### Density of states near the Fermi level of crystals that contain titanium: search for a target value

Among 8 crystals that contain titanium, one with a density of states near the Fermi level of 0.862 states/eV per atom (tolerance 0.020 states/eV per atom) is sought. Each candidate is calculated in turn at the RPBE level in GPAW. The input structures were relaxed with r2SCAN prior to this work.

The mean atomic mass of each candidate is already known and is listed below.

| candidate | mean atomic mass (u) |
|---|---|
| HfTi3Si2Ge2 (Pm) | 65.44 |
| TiNbSiGe (Pmm2) | 60.37 |
| Ti3Hg (Pm-3n) | 86.05 |
| TiC (P6_3mc) | 29.94 |
| TiTa2NbC4 (P2/m) | 68.84 |
| TiWSi2Ge2 (C2) | 72.19 |
| Ti3Pt (Pm-3n) | 84.67 |
| HfTi2NbSi4 (Pmmm) | 59.93 |

Among crystals that contain titanium, a higher mean atomic mass has mostly been found together with a higher density of states near the Fermi level in earlier results. This trend is used to select candidates. Starting with TiWSi2Ge2, the result is 0.349 states/eV per atom. Since the value is below the target, Ti3Hg is chosen next for its higher mean atomic mass of 86.05 u. It yields 0.855 states/eV per atom. This crystal is the one sought, and the search ends.